The question here is at which biaxial strain in the (100) plane the volume per atom of SiO2 (Pccn) reaches 14.15 Å³, within 0.03 Å³. I answered it with optB88-vdW calculations in SIESTA 5.4.2. Keep in mind that we can run it at 0, +1, +2 and +3 %, and at no other setting.

The first run was at +1 %, with a result of 13.93 Å³. The value so far is too low. Since stretching a crystal usually gives it more volume, the next setting belongs on the side that corrects this, so I tried +3 %, which gives 14.21 Å³. Since the target falls between the results at +1 % and +3 %, I tried +2 %, which lies between them. The result was 14.07 Å³. The search ends without a setting that meets the tolerance. The target of 14.15 Å³ falls between the results for +2 % and +3 %, which are neighbours among the available settings, yet neither is close enough. The nearer one is +3 %, with 14.21 Å³, and a straight line between the two results reaches the target at about +2.6 %.